Which share of Al replaced by In brings the Young's modulus of AlP (zinc blende) to 107 GPa within 2 GPa? PBEsol runs in GPAW decide it. Settings other than 0, 25, 50, 75 and 100 % cannot be run.

Start at 100 %, giving 85 GPa.

Value too low at the extreme setting of the first run. That leaves settings on one side only. Next: 50 %, giving 98 GPa.

The last two points, joined by a straight line, give about 15 %. Closest available is 25 %, giving 106 GPa.

The target of 107 GPa is met within tolerance, so the search stops here.